The task: find, among 8 crystals of space group P3m1 that contain selenium, a crystal whose c-axis lattice thermal conductivity at 300 K comes within 0.4 W/(m K) of 5.4 W/(m K). VASP computes one candidate after the other with PBEsol. The table below shows the Debye temperature of every candidate, taken from earlier calculations.

```
candidate,elastic Debye temperature (K)
MgHgSe2,171.6
Mg2SeS,281.0
Cd2SeS,195.9
ZnCdSeS,237.0
MgCdSeS,225.7
MgCdHgSe3,177.8
MgBeSe2,300.1
MgCd2Se3,195.7
```

The search draws on a trend in earlier results for crystals of space group P3m1 that contain selenium. Those with a higher Debye temperature mostly show a higher c-axis lattice thermal conductivity at 300 K.

The search starts with MgCd2Se3. Its c-axis lattice thermal conductivity at 300 K is 3.7 W/(m K). To raise the value, we try MgCdSeS, with a Debye temperature of 225.7 K, which is higher. It returns 8.7 W/(m K). A linear estimate from the last two results points to a Debye temperature near 205.9 K. The closest candidate left is Cd2SeS, at 195.9 K, which yields 7.7 W/(m K). The search rule and the data collected over three runs agree on where to look: a Debye temperature between 195.7 K and 195.9 K. The list of untried candidates, however, holds nothing in that interval, and the search ends there. Of all the crystals tested, MgCd2Se3 comes closest, with 3.7 W/(m K).